# Locating a prescribed density within a set of crystals that contain calcium

The search covers 11 crystals that contain calcium. The target is a density of 3.337 g/cm³ with a tolerance of 0.080 g/cm³, and each candidate is calculated singly with PBE+D4 in CP2K. The table below lists the candidates together with their mean atomic mass, which is already known.

```
candidate                  mean atomic mass (u)
CaCdPCl (P-6m2)                              55
Cs2CaH2Cl2 (P4/mmm)                          54
CaCuTeO (Pmmm)                               62
CaSO4 (F-43m)                                23
Ca3BiN (Pm-3m)                               69
CaF2 (Pnma)                                  26
CaAlCuAs2 (Pmmm)                             56
CaIn2BiP (P6_3mc)                           102
CaF2 (fluorite)                              26
CsCaF3 (cubic perovskite)                    46
CaCuO2 (P4/mmm)                              34
```

In crystals that contain calcium, the density has mostly increased with the mean atomic mass in earlier results. The search relies on this tendency when choosing candidates. First, CaSO4 is examined. Its density is 1.444 g/cm³. The result is below the target. Moving to a higher mean atomic mass leads to CaCuTeO, whose mean atomic mass is 62 u. The calculation gives 4.559 g/cm³. The last two results define a straight line that meets the target at a mean atomic mass near 47 u. The candidate CsCaF3, with 46 u, comes closest. The calculation gives 3.972 g/cm³. Since the result is too high, a candidate with a lower mean atomic mass is chosen. CaCuO2 has a mean atomic mass of 34 u and gives 4.714 g/cm³. For CaCuO2, the value moved the wrong way. The mean atomic mass alone does not determine the result. Further candidates are examined. Since the result is too high, a candidate with a lower mean atomic mass is chosen. CaF2 (Pnma) has a mean atomic mass of 26 u and gives 3.352 g/cm³. With this result the sought crystal is found. The search is complete.